The goal is a volume per atom of 11.590 Å³ for HfVO4 (P2_1), with a tolerance of 0.010 Å³. We vary the biaxial strain in the (010) plane and calculate each case with PET-OMat-S in UPET 0.3.1. The choice is restricted. Runs are possible at 0, +1, +2 and +3 %, and not at values in between.

A first calculation at 0 % gives 11.498 Å³.

Here the result is too low. Since stretching a crystal usually gives it more volume, we can tell where to look rather than guess. The next run uses +1 %, and it yields 11.596 Å³. This meets the target of 11.590 Å³ within the tolerance. The search took two runs.